We look for the strain along [001] under uniaxial stress at which MgO (rock salt) has a band gap of 6.38 eV. A result within 0.01 eV of this counts as a match. All runs use HSE06@PBE in GPAW. The crystal structures used here were relaxed beforehand with a different method, PBEsol. We cannot choose any setting we like here. The only ones we can run are -1.6, -0.8, 0, +0.8 and +1.6 %.

To start, we run the calculation at 0 %. It gives 6.52 eV. The value is above the target. With only one result, we do not yet know which direction lowers it, so we try −0.8 % next and get 6.55 eV.

The result moved away from the target, so we reverse the direction and run at +0.8 %. It gives 6.45 eV. A linear estimate from the last two runs puts the target at about +1.92 %. The nearest setting we can use is +1.6 %, which gives 6.39 eV. This is within the tolerance, so we stop. In total the search needed four runs.